# Matching a target shear modulus among crystals of space group C2 that contain oxygen

We search 9 crystals of space group C2 that contain oxygen for one with a shear modulus of 77.1 GPa within 2.0 GPa, calculating the shear modulus with r2SCAN in the unnamed code for one candidate at a time.

Earlier calculations provide the formation energy for every candidate, as the following table shows.

```
candidate  formation energy (eV/atom)
Sn3CO8                         -1.504
Ge2CO6                         -1.488
LuYTa2O8                       -3.543
Ge2SnO6                        -1.665
ScGaSi2O7                      -2.987
ScInSi2O7                      -2.976
LaYTa2O8                       -3.527
Sn2CO6                         -1.337
ScAlSi2O7                      -3.269
```

Earlier results for crystals of space group C2 that contain oxygen show that those with a higher formation energy mostly have a lower shear modulus, and this trend guides the choice among the candidates.

A first calculation for Sn3CO8 gives 48.1 GPa. To bring the value up, we select ScInSi2O7, whose formation energy of -2.976 eV/atom is lower, and obtain 72.9 GPa. A linear estimate from the last two points suggests a formation energy near -3.225 eV/atom. The closest remaining candidate is ScAlSi2O7, at -3.269 eV/atom, giving 81.9 GPa. The straight line through the last two results meets the target at a formation energy of about -3.113 eV/atom, so ScGaSi2O7, with -2.987 eV/atom, comes next. It gives 77.7 GPa. This crystal meets the requirement, and no further candidates need checking.